The mean nearest-neighbour distance of In2Ag (I4/mmm) depends on the pressure. We look for the pressure that gives 3.0344 Å, within 0.0010 Å. For this we run SevenNet-0 calculations in SevenNet 0.13.0. Settings in between cannot be run. The allowed settings are 0, 0.5, 1, 1.5 and 2 GPa.

We start at 0 GPa. The result is 3.0499 Å.

The last result was too high. The next step follows from the fact that pressure usually brings the atoms closer together. We therefore try 0.5 GPa. The run gives 3.0421 Å.

Draw a straight line through the last two results. It meets the target near 0.99 GPa. The closest setting we can use is 1 GPa, which gives 3.0342 Å.

This value is close enough to the target. No further runs are needed.